The density of ZnCdO2 (Cm) should come to 6.01 g/cm³, within 0.01 g/cm³. Runs with PBE in VASP search for the biaxial strain in the (001) plane that gives it. Settings are limited to -1.5, -0.75, 0, +0.75 and +1.5 %.

Starting at +1.5 % gives 5.90 g/cm³. The value so far is too low. Since stretching a crystal usually lowers its density, the next run uses +0.75 %, which gives 5.94 g/cm³. A straight line through the last two runs reaches the target at about −0.56 %. The nearest available setting, −0.75 %, gives 6.01 g/cm³. The result is within tolerance, which ends the search after three runs.